This section searches for the strain along [0001] under uniaxial stress at which Hf2TlC (P6_3/mmc) has a density of 13.21 g/cm³, within 0.03 g/cm³. The runs use r2SCAN in VASP. No values are stored for settings other than -3, -1.5, 0, +1.5 and +3 %.

A first calculation at 0 % yields 13.47 g/cm³.

So far the result is too high, and stretching a crystal usually lowers its density. This points to +3 % as the next setting. It gives 13.21 g/cm³. That result is close enough to 13.21 g/cm³, and the search stops after two runs.